A crystal with a mean nearest-neighbour distance of 2.4090 Å, within 0.0200 Å, was sought among 17 crystals that contain iron. The mean nearest-neighbour distance was calculated for one candidate after another with SevenNet-0 in SevenNet. The following table lists the mean atomic mass of each candidate, as already known:

\begin{tabular}{lr}
\hline
candidate & mean atomic mass (u) \\
\hline
Fe3Co2Pt (P-3m1) & 80.1 \\
Fe2Ni5Ir (I4/mmm) & 74.7 \\
FeCo2 (C2/m) & 57.9 \\
FeSnBi2O6 (Cm) & 68.9 \\
MnFe2Co2Ni7 (Amm2) & 57.9 \\
Ca2FeSbO6 (P4/mmm) & 35.4 \\
FeF2 (P4\_2/mnm) & 31.3 \\
Fe3Co2Ni (P-3m1) & 57.3 \\
VFeSb (half-Heusler) & 76.2 \\
MnFeNi5Pt (Pmmm) & 74.9 \\
BaSrFeBiO6 (F-43m) & 58.6 \\
FePO4 (Cmcm) & 25.1 \\
Fe2NiPt (I4/mmm) & 91.4 \\
Li2VFeS4 (C2/m) & 31.1 \\
MnFeNi5Pt (Immm) & 74.9 \\
Fe2PdPt (C2/m) & 103.3 \\
CaFe4Sb12 (Im-3) & 101.4 \\
\hline
\end{tabular}

In the search, use was made of earlier results for crystals that contain iron, which show that a larger mean nearest-neighbour distance is mostly found together with a higher mean atomic mass.

The first candidate taken was CaFe4Sb12, and its mean nearest-neighbour distance came out as 2.6058 Å.

To bring the result down, Fe3Co2Pt was taken next, as its mean atomic mass of 80.1 u is lower. It gave 2.4214 Å.

The search ended with Fe3Co2Pt: its value of 2.4214 Å meets the target, after two runs.